Among 10 crystals that contain iodine, we look for one with an effective electron mass of 0.37 mₑ, within 0.01 mₑ. Each candidate is calculated in turn with LDA in FLEUR. The geometries come from an earlier relaxation with PBEsol. Earlier calculations give the band gap of each candidate:

| candidate | structure | band gap (eV) |
|---|---|---|
| Cs3I2Br | P4/mmm | 3.6 |
| In2IBr | Amm2 | 0.8 |
| K3BaSe2I | P4/mmm | 0.8 |
| BaIF | P4/nmm | 3.7 |
| InI | Cmcm | 0.9 |
| Rb3LiI4 | Pm-3m | 3.1 |
| SrCaAsI | Pmm2 | 0.5 |
| Ba2IBrF2 | P4mm | 4.1 |
| CsI | rock salt | 3.7 |
| Ba2IN | R-3m | 1.0 |

The choice of candidate follows a pattern seen earlier for crystals that contain iodine. Where the band gap is larger, the effective electron mass is mostly larger as well. First comes BaIF, whose effective electron mass is 0.47 mₑ. The last value is too high. A smaller band gap points to Rb3LiI4, at 3.1 eV, which gives 0.37 mₑ. This result lies within the tolerance, which identifies the crystal being searched for.